Our task is to find, among 9 crystals of four elements, a crystal whose effective electron mass is 0.38 mₑ, within 0.05 mₑ. Each candidate is calculated in turn with GLLB-SC, using GPAW. The crystal structures used here had been relaxed beforehand with PBEsol. The band gap of each candidate is known from earlier calculations and is listed below.

| candidate | band gap (eV) |
|---|---|
| Al2GaInN4 (P-42m) | 3.3 |
| Sr2BIN2 (R-3m) | 5.2 |
| CaHfAl2O6 (Imm2) | 7.2 |
| TlPbBrCl2 (Pmma) | 3.9 |
| Ga3SbAsP (Imm2) | 0.7 |
| CaZrAl2O6 (R32) | 6.5 |
| SiGeN2O (P2_1) | 6.1 |
| Zn3HgSe2S2 (Amm2) | 1.7 |
| In2SiGeO7 (Cm) | 4.9 |

To choose the next candidate, we use a trend seen in earlier results for crystals of four elements: where the band gap is larger, the effective electron mass is mostly larger as well.

The first candidate is Ga3SbAsP, and its effective electron mass comes out as 0.06 mₑ. Too low, then, and so the next candidate should have a larger band gap. We take Zn3HgSe2S2 (1.7 eV) and find 0.12 mₑ. A straight line through the last two results puts the target at a band gap of about 6.0 eV. Among the crystals left, SiGeN2O comes nearest, with 6.1 eV, and it gives 0.44 mₑ. By a straight-line estimate, we want a band gap of about 5.3 eV. The remaining candidate closest to this is Sr2BIN2, at 5.2 eV, and it gives 0.43 mₑ. This value is within the tolerance, so this crystal is the one we wanted.